The search covers 10 crystals of space group I-4. Target: a density of 4.63 g/cm³, within 0.10 g/cm³. Each run is one PBEsol calculation in VASP for one candidate.

Each candidate has a known mean atomic mass, as follows:

| candidate | mean atomic mass (u) |
|---|---|
| LiGa2AgTe4 | 95.58 |
| ZrSi4C5 | 26.36 |
| SrCaHfTaO6 | 58.31 |
| Ga4InAs4P | 72.44 |
| AlGaHgTe4 | 115.38 |
| ScSbO4 | 38.45 |
| LiSiBSe4 | 51.67 |
| Al2HgTe4 | 109.28 |
| GaNO4 | 24.62 |
| Ga5SbP4 | 59.43 |

Earlier results for crystals of space group I-4 give a useful rule. A higher mean atomic mass mostly comes with a higher density. So the mean atomic mass guides the choice.

The search begins with Ga4InAs4P, which gives 5.21 g/cm³.

This is too high. So the next crystal should have a lower mean atomic mass. We take Ga5SbP4, with mean atomic mass 59.43 u. It gives 4.59 g/cm³.

That matches the target. The search stops here.